Using PBEsol in Quantum ESPRESSO, I vary the biaxial strain in the (0001) plane until the density of ZnO (wurtzite) is 5.87 g/cm³ to within 0.01 g/cm³. The settings open to me are -2.25, -1.5, -0.75 and 0 %, and nothing else.

Run 1 at 0 %: 5.73 g/cm³. Result is too low. From physics, stretching a crystal usually lowers its density. Next I ran -1.5 %, and it gave 5.82 g/cm³.

By a straight line through the last two results, the target lies at about -2.33 %. I ran the nearest setting, -2.25 %, and got 5.87 g/cm³. Good enough: the result is within tolerance, and I made three runs in total.